**Share of S replaced by Te as a control of the lattice parameter a in ZnHgSeS (P3m1)**

For ZnHgSeS (P3m1), we seek the share of S replaced by Te giving a lattice parameter a of 4.36 Å, with a tolerance of 0.01 Å, from PBE calculations carried out in the unnamed plane-wave code. Calculations are available only at 0, 33.3, 66.7 and 100 %.

The first run, at 66.7 %, gives 4.28 Å. A single run leaves the direction open, and the value is below the target. We therefore calculate at 100 % as well and obtain 4.36 Å. The target of 4.36 Å is thus met within the tolerance, and the search stops here.